**Tuning the maximum zone-centre phonon frequency without LO shift of GaAlN2 (P3m1) by biaxial strain in the (0001) plane**

Goal: a maximum zone-centre phonon frequency without LO shift of 707 cm⁻¹ (within 2 cm⁻¹) for GaAlN2 (P3m1), reached by changing the biaxial strain in the (0001) plane. Calculations were done with PET-OMat-S in UPET. Calculations could be set up at -2, -1, 0, +1 and +2 % and at no other settings.

We started at 0 %, which gave 687 cm⁻¹. The value fell short of the target. To find the direction, we added a run at -1 % and obtained 696 cm⁻¹. Following a straight line through the last two points, the target should be reached near -2.2 %. We used -2 %, the nearest available setting, and obtained 706 cm⁻¹. With that, the target was met and the search was closed.